## Setting share of Zn replaced by Cd so that MgZn5O6 (Cm) has the wanted formation energy

Which share of Zn replaced by Cd gives MgZn5O6 (Cm) a formation energy of -1.3251 eV/atom, within 0.0200 eV/atom? Each run is a PBE calculation in Quantum ESPRESSO. Runs are limited to 0, 40, 60, 80 and 100 %.

At 60 % the calculation gives -1.3822 eV/atom. This is too low, but one point gives no direction. Trying 0 %, which gives -1.6212 eV/atom. On a straight line through the last two runs, the target falls at about 74 %. The run at 80 %, closest to that, gives -1.3180 eV/atom. This is within the tolerance, so the search ends.